### SnPb3S4 (Cmmm): finding the share of Pb replaced by Hg that gives the wanted lattice parameter b

To find the share of Pb replaced by Hg at which the lattice parameter b of SnPb3S4 (Cmmm) comes to 11.55 Å, give or take 0.07 Å, I did a series of r2SCAN runs in the unnamed plane-wave code. Runs are possible at 0, 33.3, 66.7 and 100 % and at no other settings.

The first run, at 0 %, gives 11.87 Å. Since the starting setting was already an extreme one and the result was too high, I could only move in one direction. The next run, with 66.7 %, gives 11.37 Å.

From a linear estimate over the last two runs, the target should be near 43 %. The nearest setting I can use is 33.3 %: 11.72 Å. No available setting hits the target. The results for 33.3 % and 66.7 % bracket 11.55 Å, yet both miss the tolerance. I note 33.3 % as the closest, at 11.72 Å, and a linear interpolation puts the target at roughly 50 %.